Take 16 crystals of three elements. We're looking for a minimum direct gap of 1.9 eV, to within 0.1 eV. We compute one candidate at a time, with HSE06@PBE in GPAW. The structures weren't relaxed with the same method. That was done beforehand with rev-vdW-DF2. We don't have to calculate the mean atomic mass. It's already known for every candidate:

| candidate | mean atomic mass (u) |
|---|---|
| PdSeO3 (P2_1/m) | 46.7 |
| SnAsSe3 (R-3) | 86.1 |
| CdGe2Br6 (P-3m1) | 81.9 |
| GeIBr (P3m1) | 93.1 |
| In2IBr (Amm2) | 109.1 |
| CdSnO2 (Cm) | 65.8 |
| In2B3N5 (Fmm2) | 33.2 |
| ZnPb2O3 (P4mm) | 88.0 |
| Na2ICl (Amm2) | 52.1 |
| PtAsF (P3m1) | 96.3 |
| Ca3SnCl8 (P3m1) | 43.5 |
| B2SeC (P3m1) | 28.2 |
| MgSnO2 (Pm) | 43.8 |
| Zr3Se5S (P3m1) | 77.8 |
| WMoSe4 (P-3m1) | 99.3 |
| ZrSnS4 (P-3m1) | 56.4 |

Earlier results for crystals of three elements show a pattern. Those with a higher mean atomic mass mostly have a smaller minimum direct gap. We use that to pick the next candidate.

Let's begin with Na2ICl. We get 4.2 eV. The value is too high, so we move to a higher mean atomic mass. We take In2IBr (109.1 u) and get 1.6 eV. A linear estimate from the last two results says: mean atomic mass near 102.5 u. The nearest candidate left is WMoSe4, with 99.3 u. Result: 1.9 eV. This crystal fits. The search ends here.